### Dependence of the band gap of LiAlO2 (P4_12_12) on share of Li replaced by Na

For LiAlO2 (P4_12_12), the share of Li replaced by Na is sought at which the band gap equals 4.623 eV, with a tolerance of 0.050 eV. The values are obtained from calculations with PBE in the unnamed plane-wave code. Only the settings 0, 25, 50, 75 and 100 % are accessible to calculation.

At 50 %, the first run produces a value of 4.050 eV. As the value is too low and the direction of change is not yet known, a second run at 0 % is performed, with a result of 4.630 eV. This agrees with the target within the tolerance, so no further calculation is required.